We search for the biaxial strain in the (0001) plane that brings the strain normal to the plane of WSe2 (P6_3/mmc) to -1.16 % within 0.10 %, using PBE+D3(BJ) in VASP. The available runs cover -3, -1.5, +1.5 and +3 % and no settings in between.

Starting at -1.5 %, the result is 0.61 %. The current result is too high, and a crystal that is stretched in a plane usually gets thinner across it. The search therefore tries +1.5 % next and obtains -0.56 %.

The linear estimate from the last two runs puts the target near +3.0 %. We run the closest setting, +3 %, and get -1.10 %. This lies within the tolerance around the target of -1.16 %, so the search stops after three runs.